This section looks for the pressure that gives MnPtSn (half-Heusler) a density of states near the Fermi level of 0.614 states/eV per atom, allowing a tolerance of 0.004 states/eV per atom. The calculations were carried out with PW91 in FLEUR. All structures had first been relaxed with PBEsol, and these relaxed structures were then used for the calculations. For this part of the report, the only settings that could be modelled were 0, 3, 6 and 12 GPa.

A first run was made at 6 GPa, and the result is 0.573 states/eV per atom. This is too low. One result is not enough to tell which way to move, so a second run was done at 12 GPa, and it gives 0.527 states/eV per atom. A linear estimate from the last two runs puts the target at roughly 0.7 GPa, so the next run was at 0 GPa, the closest setting available. It gives 0.615 states/eV per atom. This is close enough to 0.614 states/eV per atom to meet the tolerance, and so the search ended.

All the calculations mentioned so far are collected in the table below, in chronological order.

```
pressure (GPa)  DOS within 0.2 eV of the Fermi level (states/eV per atom)
6                                                                   0.573
12                                                                  0.527
0                                                                   0.615
```